Aim of this series: the strain along [1-100] under uniaxial stress giving Zn3CdSe2S2 (P3m1) a transverse strain of -0.51 % within 0.07 %, found from runs with PBE in VASP 6.6.1. Only the settings -2.4, -1.2, +1.2 and +2.4 % were available for runs.

Run 1 was made at +2.4 % and gave -0.68 %. Since the value was too low and a crystal that is stretched in one direction usually shrinks across it, the setting was moved to -1.2 %. That run gave 0.35 %. Since the target fell between the runs at -1.2 % and +2.4 %, a run at +1.2 % was made next. Result: -0.35 %. The search stopped without success. Runs at the neighbouring settings +1.2 % and +2.4 % fell on either side of the target, -0.51 %, both outside the tolerance. +1.2 % was the closer, with -0.35 %. By linear interpolation the target corresponded to about +1.8 %.